We now ask which of 16 crystals that contain calcium has a density of 6.52 g/cm³, within 0.10 g/cm³. The density is calculated with PET-MAD-S 1.6 in UPET, one candidate at a time. Below, the candidates are listed with their mean atomic mass, which we know beforehand.

```
candidate   structure  mean atomic mass (u)
Sr3CaS4         Pm-3m                  53.9
CaPbF6          Fm-3m                  45.2
CaGaSiH          P3m1                  34.7
CaF2         fluorite                  26.0
CaScTlN2          R3m                  63.5
BaCa3Cl4F4       I4mm                  39.6
CaMgHN          I-4m2                  19.8
CaAl2Ge2        P-3m1                  47.9
CaSnNCl           R3m                  52.1
CaBeS4         P2_1/c                  29.6
CaGa2P2          R-3m                  48.3
Ca2As2O7         C2/m                  31.1
BaCa2F6         P-3m1                  36.8
CaZn5          P6/mmm                  61.2
CaSnF6          Fm-3m                  34.1
SrCaTi2O6       I-42m                  31.9
```

To choose among the candidates, we use a trend seen in earlier results for crystals that contain calcium: those with a higher mean atomic mass mostly show a higher density.

We begin with SrCaTi2O6, which gives 4.60 g/cm³. Since the value is too low, the next candidate should have a higher mean atomic mass. We take Sr3CaS4, with 53.9 u, which gives 3.36 g/cm³. Against our rule of thumb, Sr3CaS4 takes us away from the target. Other factors besides the mean atomic mass must matter, and we proceed with the search. We are below the target, and a crystal with a higher mean atomic mass comes next: CaScTlN2, at 63.5 u. Its result is 6.58 g/cm³. This is close enough to the target, so we have found the crystal in question.